The aim is to find the pressure at which the lattice parameter a of SrHfTi2O6 (P4/mmm) reaches 3.868 Å, within 0.002 Å. This is determined from MACE-MPA-0 calculations in MACE. No runs can be made at settings other than 0, 2, 4 and 6 GPa.

The search begins at 0 GPa, which gives 3.911 Å. The last result is too high. Given that pressure usually shortens the lattice parameters, the search moves to 2 GPa. This setting yields 3.896 Å. Fitting a straight line to the last two results puts the target near 5.7 GPa. The run is made at 6 GPa, the nearest available setting, giving 3.869 Å. With this result the target of 3.868 Å is met within the tolerance, after three runs in total.